Locating the strain along [010] under uniaxial stress at which VPt (Pmma) reaches a set transverse strain

We want the strain along [010] under uniaxial stress at which VPt (Pmma) has a transverse strain of −0.159 %, to within 0.030 %. The runs use r2SCAN+SOC in the unnamed plane-wave code. The available settings are -1.6, -0.8, +0.8 and +1.6 %. There are no runs at any other setting.

We start at −1.6 %. That gives 0.342 %. We know that a crystal that is stretched in one direction usually shrinks across it. With the current value too high, that points to −0.8 %, and the run there gives 0.174 %. On a straight line through the last two results, the target sits at about +0.79 %. At +0.8 %, the nearest setting, we get −0.176 %. Inside the tolerance. The search finishes after three runs.

All runs so far, in the sequence in which they were made, are collected below.

| strain (%) | transverse strain (%) |
|---|---|
| −1.6 | 0.342 |
| −0.8 | 0.174 |
| 0.8 | −0.176 |